The search runs over 12 crystals of space group P4mm that contain sulfur. The target density of states near the Fermi level is 0.359 states/eV per atom, within 0.030 states/eV per atom. One candidate at a time gets a PBEsol calculation in GPAW 26.7.0.

Each candidate comes with a known mean atomic mass. The table shows these values.

```
candidate	mean atomic mass (u)
WMoS6	59.02
Li2Fe2CS	28.27
Li2Cr2CS	26.99
Na2Mn2CS	33.32
CoSbS3	55.37
Mg2ZnHgS4	55.35
Mg2ZnGeS4	39.36
Mg2ZnCuS4	38.22
InAuSeS	105.71
Na2Ni2CS	34.57
Li2Ni2CS	29.22
BaPd2CS	78.85
```

Earlier results give us a hint for crystals of space group P4mm that contain sulfur. Those with a higher mean atomic mass mostly have a lower density of states near the Fermi level. We let this guide the choice.

1. Take Li2Ni2CS first. It gives 0.413 states/eV per atom.
2. That is too high. So we want a crystal whose mean atomic mass is higher. We take Na2Ni2CS, with a mean atomic mass of 34.57 u. It gives 0.447 states/eV per atom.
3. The result for Na2Ni2CS moved away from the target. That goes against the rule of thumb. So the mean atomic mass is not all that matters. Since the value is too high, Mg2ZnCuS4 is chosen next for its higher mean atomic mass, 38.22 u. It gives 0.356 states/eV per atom.

That is close enough to the target. This crystal is the one, and it took three runs to find.